We determine, with AM05 calculations in SIESTA 5.4.2, the pressure that brings the volume per atom of Cu3Ag3Sn2 (Pmm2) to 15.731 Å³ within 0.060 Å³. The available settings are limited to 0, 2.5, 5 and 10 GPa.

The first run, at 0 GPa, gives 16.352 Å³. So far the value is too high. The next setting, 5 GPa, is chosen on the side indicated by the fact that pressure lowers the volume per atom, and it gives 15.694 Å³. With this result inside the tolerance, the search is complete after two runs. By interpolation, the setting for exactly 15.731 Å³ is about 4.72 GPa.